Calculations with optB88-vdW in CP2K 2026.2 are used to search 12 crystals that contain niobium for one with a Young's modulus of 474.3 GPa, within 20.0 GPa. Only one candidate is calculated at a time.

Earlier calculations provide the volume per atom for every candidate, as given in the following table.

| candidate | volume per atom (Å³) |
|---|---|
| NbWMo6 (Pmmm) | 16.2 |
| TaNb (CsCl type) | 18.1 |
| NbWTe2Se2 (P3m1) | 25.1 |
| NbP (I4_1md) | 16.2 |
| NbWMo2S8 (P-6m2) | 18.6 |
| NbAs (I4_1md) | 18.0 |
| NbP (WC type) | 16.3 |
| NbWSe2S2 (P3m1) | 20.5 |
| NbN (NiAs type) | 10.8 |
| KNbCl6 (F-43m) | 29.1 |
| NbMoN2 (P-6m2) | 10.7 |
| NbC (rock salt) | 11.4 |

The selection is guided by earlier results for crystals that contain niobium, in which a larger volume per atom mostly accompanies a lower Young's modulus. A first calculation is made for NbWMo6, giving 289.4 GPa. This is too low, so a crystal with a smaller volume per atom is taken next: NbMoN2, whose volume per atom is 10.7 Å³. It gives 460.6 GPa. Since the target of 474.3 GPa is met within the tolerance, this crystal is taken as the answer.